Search for the share of S replaced by Te that brings the band gap of GaIn3Se2S2 (P3m1) to 0.744 eV, within 0.040 eV, using r2SCAN+D4 calculations in VASP 6.6.1. Before these runs the structures were relaxed with a different method, PBE+D3(BJ). The available settings are 0, 16.7, 50, 83.3 and 100 %. No runs are possible between or beyond them.

The first calculation, at 83.3 %, comes out at 0.298 eV.
The value is too low, but a single run gives no direction. Tried 100 % next and got 0.190 eV.
From a linear estimate the target lies at about 14 %. The run at 16.7 %, as near as is available, gives 0.995 eV.
The last two runs, joined by a straight line, meet the target at roughly 43 %. Using 50 %, the nearest available, gives 0.762 eV.
Inside the tolerance, so search finished. Total: four runs.